## Exercise: screening crystals that contain carbon for a target net spin moment per atom

The task is to find, among 10 crystals that contain carbon, a crystal with a net spin moment per atom of 0.205 μB, within 0.020 μB. The net spin moment per atom is computed for one candidate after another, using PBE in ABINIT. For each candidate, the density of states near the Fermi level is known from earlier work. We list them here.

```
candidate  structure  DOS within 0.2 eV of the Fermi level (states/eV per atom)
LiVC2O6          R32                                                        0.5
Mn3AlC         Pm-3m                                                        0.8
ZnCo3C         Pm-3m                                                        0.8
LiMnC2O6         R32                                                        0.5
Co3SnC         Pm-3m                                                        0.8
Rb4CoAuC4      P-3m1                                                        0.5
Mn3GaC         Pm-3m                                                        0.8
Mn3InC         Pm-3m                                                        1.1
CoBC           P-6m2                                                        1.0
CrInCN        P4/mmm                                                        0.5
```

We can use a trend found in earlier results for crystals that contain carbon. In these crystals, the net spin moment per atom is mostly larger where the density of states near the Fermi level is higher. That guides our choice.

We start with Co3SnC. The calculation gives 0.355 μB.

That value is too high. A lower density of states near the Fermi level should help, so we try LiVC2O6 (0.5 states/eV per atom). The result is 0.200 μB.

The tolerance is met. We have found the crystal after two runs.